Search for the pressure that gives NiAgAsBr (R3m) a target mean nearest-neighbour distance

The pressure is to be found at which NiAgAsBr (R3m) has a mean nearest-neighbour distance of 2.480 Å, within 0.003 Å. Calculations are done with PBE in VASP. No settings other than 0, 1.5, 3, 4.5 and 6 GPa are available for runs.

First, 6 GPa is tried, giving 2.461 Å.

So far the result is too low. It is known that pressure usually brings the atoms closer together. The next setting was therefore 4.5 GPa, which gave 2.475 Å.

The step went the right way and fell short, so 3 GPa is tried next. It gives 2.490 Å.

No available setting satisfies the tolerance. 3 GPa and 4.5 GPa are neighbours whose results enclose 2.480 Å, but neither is close enough. 4.5 GPa is the closest, with 2.475 Å. Linear interpolation between them gives about 4.0 GPa.